### Finding the pressure that gives Y2GaAg (P4/mmm) a target lattice parameter c

Question: at which pressure does the lattice parameter c of Y2GaAg (P4/mmm) come to 7.365 Å, within 0.007 Å? I answer it with PBEsol calculations in VASP. I can only run the calculation at 0, 1.5, 3 and 6 GPa.

I start at 1.5 GPa. It gives 7.328 Å. Current result: too low. Because pressure usually shortens the lattice parameters, the next setting is 0 GPa. It gives 7.365 Å. That is within the tolerance, so I stop here.